The question addressed is at which share of Sn replaced by Ge the lattice parameter b of Si5Sn3 (Cm) reaches 6.8557 Å, within 0.0200 Å. This is answered by AM05 calculations in SIESTA 5.4.2. Calculations can be carried out only at the following settings: 0, 33.3, 66.7, 83.3 and 100 %.

A first run was made at 100 %, giving 6.7919 Å. As the value from the first run, made at the edge of the available settings, was too low, only settings on one side are left to be considered. The run with 66.7 % gives 6.9287 Å.

A linear estimate from the last two runs places the target near 84 %. The closest available setting is 83.3 %, where 6.8583 Å was obtained. The tolerance is met, so the search is ended here.